I searched 10 crystals of three elements for a minimum optical phonon frequency of 102.2 cm⁻¹, allowing 4.0 cm⁻¹ either way, calculating one candidate at a time with r2SCAN in the unnamed plane-wave code.

Earlier calculations give the volume per atom for all candidates. I list them below.

\begin{tabular}{lrr}
\hline
candidate & structure & volume per atom (Å³) \\
\hline
NaCdSi & P4/nmm & 22.98 \\
Cs2ZrF6 & Fm-3m & 21.89 \\
ZrNbC2 & P4/mmm & 12.09 \\
ZrIrP2 & P4/nmm & 15.99 \\
YTlO3 & R32 & 14.59 \\
Al4GaN5 & R-3m & 8.46 \\
In2SbN & P-4m2 & 23.95 \\
ZnGeO3 & R3c & 9.48 \\
Ga2In3P5 & Imm2 & 23.43 \\
Ni3SO6 & R3 & 9.08 \\
\hline
\end{tabular}

The choice of candidates follows earlier results for crystals of three elements: there, those whose volume per atom is larger mostly have a minimum optical phonon frequency that is lower.

I started with Al4GaN5, whose minimum optical phonon frequency came out as 138.6 cm⁻¹. That is too high, so I moved to a crystal with a larger volume per atom: ZrNbC2, at 12.09 Å³. It gave 213.9 cm⁻¹. ZrNbC2 did not follow the rule of thumb: its result moved away from the target. So the volume per atom is only part of the picture, and the search continued. To bring the value down, I turned to a crystal with a larger volume per atom. That was In2SbN, at 23.95 Å³, which gave 59.2 cm⁻¹. A linear estimate from the last two results points to a volume per atom of about 20.65 Å³. Among those left, Cs2ZrF6 with 21.89 Å³ comes closest, and its result was 28.6 cm⁻¹. Here Cs2ZrF6 went the wrong way, contrary to the rule of thumb. Clearly more than the volume per atom matters, and I went on from there. To bring the value up, I turned to a crystal with a smaller volume per atom. That was YTlO3, at 14.59 Å³, which gave 103.1 cm⁻¹. With this result within the tolerance, the search is over after five runs, and this is the crystal I was after.